The question here is which of 11 crystals that contain tellurium has a band gap of 1.08 eV, within 0.04 eV. The band gap is calculated with G0W0@PBE in ABINIT 10.8.3, one candidate at a time. Before these calculations, all structures were relaxed with PBE. The candidates and their known mean atomic mass are these:

```
candidate    structure  mean atomic mass (u)
RbCuTe          P4/nmm                  92.2
MgTe         NiAs type                  76.0
Cd2TeSe           P3m1                 107.8
ZnTe       zinc blende                  96.5
HgTe            P3_121                 164.1
ZnTe            P6_422                  96.5
Zn2TeSe          P-4m2                  84.3
LiYTeO            P3m1                  59.9
KNaTe2H2            Pm                  53.2
CdTe          wurtzite                 120.0
Zn3Te2Se          P3m1                  88.4
```

In earlier results for crystals that contain tellurium, the mean atomic mass and the band gap mostly move in opposite directions, those with a higher mean atomic mass having a smaller band gap. We follow this trend in choosing.

A first calculation for ZnTe (zinc blende) yields a band gap of 1.74 eV. The result is too high. Following the rule of thumb, we pick CdTe, which has a higher mean atomic mass of 120.0 u, and obtain 1.30 eV. Being above the target, this points to a higher mean atomic mass, so we try HgTe at 164.1 u. It yields 1.07 eV. That settles the search: this crystal is the one that was looked for.